Among 13 crystals of space group P3m1, a crystal with a mean nearest-neighbour distance of 2.4741 Å within 0.0200 Å is sought. The mean nearest-neighbour distance is calculated for one candidate at a time, with PET-MAD-S 1.6 in UPET.

Known values of mean atomic mass for all candidates are given in the following table.

| candidate | mean atomic mass (u) |
|---|---|
| Cd4HgS5 | 81.05 |
| AlIn2As3 | 80.23 |
| GaB2As3 | 52.68 |
| Si2Pb | 87.79 |
| AlIn2SbN2 | 67.73 |
| TaW2MoN4 | 87.58 |
| TaMoCN | 75.73 |
| NbVCN | 42.47 |
| Si6GeC | 31.64 |
| Cd4TeSeS2 | 90.04 |
| Y3Al3Ga2N8 | 37.45 |
| AlGa2PN2 | 37.57 |
| Be2Cd2HgSe5 | 83.83 |

Among crystals of space group P3m1, a higher mean atomic mass has mostly gone with a larger mean nearest-neighbour distance in earlier results. The choice of candidate is guided by this.

The search starts with AlGa2PN2, which gives 1.9984 Å. With the result too low, TaW2MoN4 is calculated next, as its mean atomic mass of 87.58 u is higher. The value obtained is 2.1597 Å. As the last value lies below the target, Cd4TeSeS2, with a higher mean atomic mass of 90.04 u, follows. It yields 2.5966 Å. As the last value lies above the target, Si2Pb, with a lower mean atomic mass of 87.79 u, follows. It yields 2.4782 Å. This crystal is therefore the one sought, and the search ends after four runs.